We looked for the pressure that brings the volume per atom of AlB3N4 (Pmm2) to 9.818 Å³ (tolerance 0.020 Å³), calculating with rev-vdW-DF2 in VASP. Only 0, 0.5, 1 and 2 GPa can be used as settings for the runs.

At 0 GPa the result is 9.966 Å³. The value so far is too high. Since pressure lowers the volume per atom, the next run uses 0.5 GPa, which gives 9.816 Å³. That falls within the tolerance, which ends the search after two runs. Interpolated between the runs, 0.493 GPa would give 9.818 Å³ exactly.